We search 9 crystals of space group Pmc2_1 for a mean nearest-neighbour distance of 2.016 Å, within 0.020 Å. Candidates are calculated one by one with TPSS in VASP. As a guide, here is the known mean atomic mass of every candidate.

```
candidate  mean atomic mass (u)
Pt2SiGe                     123
PtIrGe2                     133
TaIrSi2                     107
TiIrSi2                      74
PdPtSiGe                    101
GaInN2                       53
Pd2SiGe                      78
InAlN2                       42
ScInN2                       47
```

In crystals of space group Pmc2_1, a higher mean atomic mass tends to come with a larger mean nearest-neighbour distance. Earlier results show this, and it steers the next pick.

1. The first calculation, for PtIrGe2, gives a mean nearest-neighbour distance of 2.486 Å.
2. This lies above the target. We move to a lower mean atomic mass and pick GaInN2 (53 u). It gives 2.015 Å.

This is the crystal we looked for.